The target is a substitution energy of -1.594 eV, with a tolerance of 0.200 eV. There are 13 point defects in crystals that contain indium to choose from. Each substitution energy comes from a PBE calculation in the unnamed plane-wave code. For reference, the table gives the change in volume per atom of all candidates. The numbers are from earlier calculations.

\begin{tabular}{lrrr}
\hline
candidate & crystal structure & defect & change in volume (\%) \\
\hline
InBO3 & R-3c & Si-doped, cell of 40 atoms & 3.2 \\
Al3GaInAs5 & R3m & Sn-doped, cell of 40 atoms & 0.7 \\
In2Te2S & Cm & Cd-doped, cell of 30 atoms & -0.8 \\
InAg3O2 & R-3m & Mg-doped, cell of 24 atoms & -2.4 \\
Zn2Al3InO8 & Cm & Cu-doped, cell of 28 atoms & -0.1 \\
Al2In5AsP6 & Imm2 & Zn-doped, cell of 28 atoms & -0.1 \\
AlIn4Sb3N2 & R3m & Ge-doped, cell of 30 atoms & -1.9 \\
InB3Sb2P2 & R3m & Sn-doped, cell of 32 atoms & 0.2 \\
YSc3InN5 & R3m & O-doped, cell of 40 atoms & -0.2 \\
Ga3InO6 & Cm & P-doped, cell of 30 atoms & 5.6 \\
InN & wurtzite & C-doped, cell of 36 atoms & 0.5 \\
In6AsP5 & C222 & Ga-doped, cell of 24 atoms & -1.9 \\
In3Ni2 & P-3m1 & Cd-doped, cell of 30 atoms & -0.1 \\
\hline
\end{tabular}

Candidates are chosen with one trend in mind. In earlier results for point defects in crystals that contain indium, those with a larger change in volume per atom mostly show a higher substitution energy.

The first candidate is Sn-doped InB3Sb2P2. Its substitution energy comes out as 0.664 eV. The result is above the target. The next candidate should have a smaller change in volume per atom. That is Mg-doped InAg3O2, at -2.4 %, which gives -1.671 eV. The search is complete after two runs. This crystal meets the target.